This search runs through 11 crystals of space group Pm one at a time, calculating the maximum zone-centre phonon frequency without LO shift with PET-OMat-S in UPET 0.3.1, until one gives 359 cm⁻¹ within 10 cm⁻¹. The table lists the bulk modulus of every candidate, taken from earlier calculations.

```
candidate    bulk modulus (GPa)
ZrNb2IrSi4               170.77
Ta3CrCN3                 323.87
AlIn7Sb2P6                51.82
Si7Ge8Sn                  67.87
NbNi2PtSi4               158.10
Ni4Pd3Si                 178.01
Ti2W2Si3Ge               156.83
Ni2Pd2Si3Sn              132.24
TiAlGa2P4                 72.67
HfNi3Si3Ge               140.01
Fe2CoNiB4                269.16
```

The choice of the next candidate follows a trend from earlier results for crystals of space group Pm: where the bulk modulus is higher, the maximum zone-centre phonon frequency without LO shift is mostly higher as well.

First, Ta3CrCN3 is calculated. Result: 712 cm⁻¹.

Above target, so the next candidate is Ni2Pd2Si3Sn, with a lower bulk modulus of 132.24 GPa. It gives 363 cm⁻¹.

This matches 359 cm⁻¹ within the tolerance. The search ends here.